Using MACE-MPA-0 in MACE, we calculate the maximum zone-centre phonon frequency without LO shift of one candidate at a time, looking among 16 crystals of space group Fm-3m for one that gives 253.91 cm⁻¹ within 20.00 cm⁻¹. Earlier calculations give the volume per atom for every candidate, as shown in the following table.

| candidate | volume per atom (Å³) |
|---|---|
| KLaTi2O6 | 12.088 |
| HfRuPb2O6 | 13.556 |
| Ca2TiTaO6 | 12.435 |
| Sr2NbAgO6 | 14.140 |
| La2AlRuO6 | 11.864 |
| HfRuSn2O6 | 13.421 |
| Ca2SiGeO6 | 10.046 |
| La2TiCuSe6 | 23.852 |
| SrCa2IrO6 | 15.168 |
| Ti3Mo | 16.235 |
| NaNdTa2O6 | 12.944 |
| Li3Ge | 15.108 |
| ZrTiSn2O6 | 13.406 |
| LaH3 | 10.786 |
| LiOsPb2O6 | 12.943 |
| Ba2ZnSO6 | 12.519 |

Earlier results for crystals of space group Fm-3m show that those with a larger volume per atom mostly have a lower maximum zone-centre phonon frequency without LO shift. We can use this to guide our choice. To begin, we take LaH3, which gives 954.92 cm⁻¹. The result is above the target. Following the rule of thumb, we move to a larger volume per atom and choose La2TiCuSe6 (23.852 Å³), which gives 251.88 cm⁻¹. We are now close enough to the target of 253.91 cm⁻¹, and this crystal is the one we wanted.